### Adjusting strain along [0001] under uniaxial stress to reach a target density for TaSiC2 (P3m1)

PBEsol calculations in VASP 6.6.1 are used to find the strain along [0001] under uniaxial stress at which TaSiC2 (P3m1) has a density of 8.033 g/cm³, to within 0.006 g/cm³. Runs are limited to -3.6, -2.4, -1.2 and 0 %.

Initial setting -1.2 % gives 7.992 g/cm³.

The last result is too low, and stretching a crystal usually lowers its density. The next run therefore uses -2.4 % and gives 8.033 g/cm³.

That lies close enough to the target of 8.033 g/cm³, and the search stops here after two runs.